For CdAg2 (Immm), I want the biaxial strain in the (001) plane that puts the strain normal to the plane at −1.34 %, within 0.30 %. The runs use PET-OMat-S in UPET 0.3.1. I could only run the calculations at -2.4, -1.2, +1.2 and +2.4 %.

The run at −2.4 % comes first and gives 3.13 %. So far the result is too high, and a crystal that is stretched in a plane usually gets thinner across it. I therefore tried +1.2 % next and got −1.14 %. This meets the target: at +1.2 % the value is −1.14 %, after two runs.